### Search among crystals of space group Pnnm that contain carbon by density

Among 8 crystals of space group Pnnm that contain carbon, a crystal with a density of 7.9 g/cm³ within 0.3 g/cm³ is sought. The density is calculated for one candidate at a time, with HSE06 in the unnamed code. The mean atomic mass is already known for each candidate and is listed below.

```
candidate	mean atomic mass (u)
W2C	126.56
Mo2C	67.97
Hf2CN	95.75
Ti2CN	30.44
Co2C	43.29
Nb2C	65.94
Ta2C	124.64
Zr2CN	52.12
```

Earlier results for crystals of space group Pnnm that contain carbon show that those with a higher mean atomic mass mostly have a higher density. For crystals of space group Pnnm that contain carbon, this is used to guide the choice. The density of Ta2C, taken first, comes out as 15.1 g/cm³. With the result too high, Mo2C is calculated next, as its mean atomic mass of 67.97 u is lower. The value obtained is 9.3 g/cm³. A linear estimate from the last two results places the target at a mean atomic mass near 54.29 u. The closest remaining candidate is Zr2CN, at 52.12 u, which yields 7.0 g/cm³. The last two results, joined by a straight line, point to a mean atomic mass of about 58.32 u. The candidate Nb2C, with 65.94 u, lies closest and gives 7.9 g/cm³. This result is close enough to 7.9 g/cm³, and the crystal is taken as the one sought. In total, four runs were made.